At which pressure does the lattice parameter a of Ga3Au (Pm-3n) come to 5.0771 Å, within 0.0100 Å? Runs with vdW-DF-cx in SIESTA 5.4.2 were made to find out. Only the settings 0, 2.5, 5 and 10 GPa were available for the runs.

The run at 5 GPa came first and gave 5.1592 Å. With the value so far too high, the search moved to the side indicated by the physics, because pressure usually shortens the lattice parameters. The run at 10 GPa gave 5.0767 Å. With this the target was reached within the tolerance. The search took two runs in total. Interpolating between the runs gave about 9.98 GPa for exactly 5.0771 Å.